Finding the biaxial strain in the (001) plane that gives Mg2ZnCdTe4 (Cm) a target volume per atom

We want to find the biaxial strain in the (001) plane at which Mg2ZnCdTe4 (Cm) has a volume per atom of 32.518 Å³, to within 0.100 Å³, using r2SCAN in VASP. The settings open to us are -1.5, 0, +1.5 and +3 %, and no runs are possible in between.

At -1.5 %, the first calculation yields 32.303 Å³. Our current value is too low. Physics points the way here: stretching a crystal usually gives it more volume. Following that, we moved to +1.5 % and obtained 33.241 Å³. Since the results at -1.5 % and +1.5 % bracket the target, we try 0 %, which lies between them, and get 32.781 Å³. We have to stop here without a match. The settings -1.5 % and 0 % sit next to each other, and their results bracket the target of 32.518 Å³, but both miss it by more than the tolerance allows. The better one is -1.5 %, at 32.303 Å³, and a straight line between them crosses the target near -0.8 %.